The question: which of 8 crystals that contain strontium has a formation energy of -0.9266 eV/atom, within 0.0800 eV/atom? The formation energy is calculated with PBEsol in the unnamed code, one candidate at a time.

The following table lists the mean nearest-neighbour distance of the candidates. All values come from earlier calculations.

| candidate | structure | mean nearest-neighbour distance (Å) |
|---|---|---|
| Sr3LiAsO6 | R-3c | 2.0661 |
| SrVSb2 | I4/mmm | 2.9119 |
| Sr2ZrTiO6 | P4/mcc | 2.1034 |
| Sr3Ru2SnO9 | P4/mmm | 2.1248 |
| Ba2SrPt3Sb3 | R32 | 2.9073 |
| SrCoTeO | Cmcm | 2.2278 |
| BaSrZrSnO6 | Pmmm | 2.2239 |
| BaSrZrSnO6 | P4/nmm | 2.2177 |

Earlier results on crystals that contain strontium help here. Where the mean nearest-neighbour distance is larger, the formation energy is mostly higher. The next candidate is chosen on this basis. The search begins with SrCoTeO, which gives -1.0842 eV/atom. The last result is too low. So the next candidate has a larger mean nearest-neighbour distance: Ba2SrPt3Sb3, at 2.9073 Å. It gives -0.9194 eV/atom. This is the crystal we were looking for. Its result matches the target, -0.9266 eV/atom.